The question was at which biaxial strain in its plane the electron affinity of MnBi2Te4 (single layer) reached 3.914 eV, within 0.010 eV. We answered it with PBEsol calculations in GPAW with local orbitals. The answer had to come from runs at -0.8, 0, +0.8 and +1.6 %. Those were the only settings allowed.

At 0 %, the first run gave 3.680 eV. The value lay below the target. One run could not tell us which way to move. At +1.6 %, we got 3.914 eV. This lay within the tolerance of the target, so we stopped.